From 10 crystals of three elements, find one with a longitudinal speed of sound of 2.453 km/s, to within 0.100 km/s. Candidates are calculated singly with PET-MAD-S 1.6 in UPET. Earlier calculations give the following values of volume per atom for the candidates.

| candidate | structure | volume per atom (Å³) |
|---|---|---|
| LuIn2Ge | P4/mmm | 21.880 |
| ZrTaN2 | P-6m2 | 11.198 |
| Na2AgAs | Cmcm | 22.710 |
| In4B3P7 | R3m | 19.307 |
| Sb2Te2Se | P2_1/m | 32.474 |
| GePb2C | R3m | 25.265 |
| Pb2SeS | P4/mmm | 28.161 |
| Si4GeC | P3m1 | 17.133 |
| In3SbAs2 | P2/m | 24.740 |
| PtRhIr2 | P4mm | 14.385 |

Guide for the choice: in earlier results for crystals of three elements, the longitudinal speed of sound is mostly lower where the volume per atom is larger. The search begins with Na2AgAs, which gives 3.518 km/s. The result lies above the target, so Pb2SeS, whose volume per atom is larger at 28.161 Å³, is tried. It gives 3.319 km/s. Too high. Next is Sb2Te2Se, chosen for its larger volume per atom of 32.474 Å³, and it gives 2.492 km/s. That matches the target of 2.453 km/s, and the search stops after three runs.